Looking for a minimum direct gap of 0.793 eV within 0.030 eV among 9 crystals that contain sulfur, calculating one candidate at a time with LDA in SIESTA.

For a start, here is the formation energy of each candidate from earlier calculations.

| candidate | formation energy (eV/atom) |
|---|---|
| MgZnHgS3 (P3m1) | −0.901 |
| Al4TeSeS2 (P3m1) | −0.704 |
| WMo3Se2S6 (Cm) | −1.042 |
| MgZn3HgS5 (R3m) | −0.824 |
| MnReS4 (P-1) | −0.820 |
| Be5SeS4 (I-4m2) | −1.092 |
| Cd5SeS4 (I-4m2) | −0.667 |
| Ga2Cu2TeS3 (C2) | −0.525 |
| MgPbSeS (P3m1) | −0.821 |

The choice is guided by earlier results for crystals that contain sulfur, where a higher formation energy mostly came with a smaller minimum direct gap. We started with MgZn3HgS5. Its minimum direct gap comes out at 1.067 eV. Too high, so we chose Al4TeSeS2, with a higher formation energy of −0.704 eV/atom. It gives 1.133 eV. The result for Al4TeSeS2 goes against the guide, so there is more at play than formation energy. We keep going. Since the value exceeds the target, the next candidate is Cd5SeS4, whose formation energy is higher at −0.667 eV/atom. Its result is 0.978 eV. Since the value exceeds the target, the next candidate is Ga2Cu2TeS3, whose formation energy is higher at −0.525 eV/atom. Its result is 0.790 eV. That settles it: this is the crystal we were looking for.